Calculations with VASP at the PBEsol+D3(BJ) level are used to find the biaxial strain in the (001) plane at which ZnCu2SnSe3S (Cm) has a mean nearest-neighbour distance of 2.319 Å ± 0.001 Å. The permitted settings are 0, +1, +2 and +3 %. No other values can be requested.

The search starts at +1 %, which gives 2.324 Å. 0 % is chosen next. The value so far is too high, and stretching a crystal usually moves its atoms apart. The run with 0 % gives 2.318 Å. This is within the tolerance, and the search ends.